# K2TaNbO6 (P4/mmm): strain along [001] under uniaxial stress required for a target uniaxial stress

At which strain along [001] under uniaxial stress does the uniaxial stress of K2TaNbO6 (P4/mmm) come to 8.0 GPa, within 0.9 GPa? This is determined with PBE in the unnamed code. Runs exist for -2.4, -1.2, +1.2 and +2.4 % and for no other setting.

Starting at +1.2 %, the result is 4.2 GPa. +2.4 % is chosen next because the value is too low and more stretching needs more tensile stress. It gives 7.9 GPa. The target of 8.0 GPa is thus met within tolerance, after two runs.